### Matching a target band gap within crystals of three elements

Among 13 crystals of three elements, we look for one with a band gap of 4.97 eV within 0.10 eV, calculating candidates one at a time with HSE03 in VASP. Structural relaxation was carried out beforehand with PBEsol.

The table gives the known mean atomic mass of each candidate.

| candidate | mean atomic mass (u) |
|---|---|
| Zr3Si3N8 (P-6) | 33.57 |
| Si5SnC6 (P3m1) | 27.60 |
| Rb4MoS4 (P-43m) | 62.90 |
| Sr3PCl3 (Pm-3m) | 57.17 |
| In4Sb3P (P-4m2) | 106.94 |
| Al3Sb2P (P3m1) | 59.24 |
| Mg8Se3S5 (P3m1) | 36.98 |
| Mg3CdO4 (P-43m) | 31.17 |
| HfNiGe (half-Heusler) | 103.27 |
| Pb7Se3S4 (R-3m) | 129.68 |
| Cs2MnCl6 (Fm-3m) | 59.27 |
| KHO (R3m) | 18.70 |
| GaInN2 (P-4m2) | 53.14 |

Earlier results for crystals of three elements show that those with a higher mean atomic mass mostly have a smaller band gap, which guides the choice.

For the first candidate, Mg3CdO4, the band gap is 3.37 eV.

This is too low, so a crystal with a lower mean atomic mass follows: KHO (18.70 u), which gives 5.04 eV.

This result is within tolerance of the target, so this is the crystal sought.